We look for the thickness of a film with (110) faces at which CoGe (CsCl type) has a net spin moment per atom of 0.00 μB, within 0.01 μB, and run AM05 calculations in SIESTA 5.4.2 to find it. We relax the crystal structures with PBEsol before these calculations. The workflow accepts only 6.1, 8.2, 10.2 and 12.2 Å as settings, so the answer has to come from this list.

We start at 12.2 Å and get 0.24 μB. We begin at the edge of the range and get a value that is too high. This leaves one direction open, so we continue with 10.2 Å and obtain 0.22 μB. The direction is right but the step falls short. A run at 8.2 Å gives 0.11 μB. We keep going the same way and try 6.1 Å, which gives 0.00 μB. That is within the tolerance, so no further runs are needed.